Which number of layers yields the wanted minimum direct gap in SnS2 (P6_3mc)

The goal is the number of layers at which SnS2 (P6_3mc) has a minimum direct gap of 1.681 eV, to within 0.020 eV. Each run uses LDA in GPAW. The geometries come from an earlier relaxation with PBE+D3(BJ). Only 1, 2, 3 and 4 layers are open to calculation.

Start at 2 layers. This gives 1.498 eV.

The value is too low, and one point gives no direction. A second run at 1 layer gives 1.667 eV.

The target is 1.681 eV, and this result lies within the tolerance. We stop here.